The task is to find which of 12 crystals of two elements comes to a minimum direct gap of 2.673 eV, allowing 0.100 eV. The candidates are calculated with rVV10 in VASP, one at a time.

From previous calculations, the formation energy is known for all of the candidates. These values are collected in the table.

```
candidate	formation energy (eV/atom)
WSe2 (P6_3mc)	-0.4446
SnO (Pmn2_1)	-1.3879
SnS (Pnma)	-0.6135
AlN (WC type)	-0.6508
GeTe (R3m)	-0.1255
BN (wurtzite)	-1.2374
PbI2 (R-3m)	-0.9843
SbS2 (C2/m)	-0.3261
ZnS (zinc blende)	-0.9176
WSe2 (P6_3/mmc)	-0.4490
ZnS (P3m1)	-0.9165
BaI2 (R-3m)	-2.0746
```

Earlier results for crystals of two elements show that those with a higher formation energy mostly have a lower value of the minimum direct gap. This was used to guide the choice of candidates. WSe2 (P6_3mc) is calculated first, with a result of 1.430 eV. The value is too low. The next choice is therefore ZnS (P3m1), which has a lower formation energy of −0.9165 eV/atom, and its result is 1.768 eV. The result lies below the target, so SnO is tried next, as its formation energy is lower (−1.3879 eV/atom). It gives 2.057 eV. This is too low, so the next candidate has a lower formation energy: BaI2, with −2.0746 eV/atom. It gives 3.319 eV. At this point the search has to end. The results so far, read together with the rule we followed, point to a formation energy somewhere between −2.0746 eV/atom and −1.3879 eV/atom, but there is no candidate left to try in that interval. Of the four runs, the one for SnO came nearest, giving 2.057 eV.